Using PBEsol in Quantum ESPRESSO, we look for the biaxial strain in the (001) plane that brings the mean nearest-neighbour distance of SiGeN2O (Cm) to 1.7005 Å, within 0.0005 Å. Keep in mind that the settings are fixed in advance. Only -3.6, -2.4, -1.2 and 0 % can be used.

We start at 0 %. This gives 1.7039 Å. We know that stretching a crystal usually moves its atoms apart. With the current value too high, this points to -2.4 % as the next setting, which gives 1.6975 Å.

Following a straight line through the last two points, the target should lie near -1.3 %. So the next run is at -1.2 %, the closest setting, and gives 1.7006 Å. This is within the tolerance, so the search ends after three runs.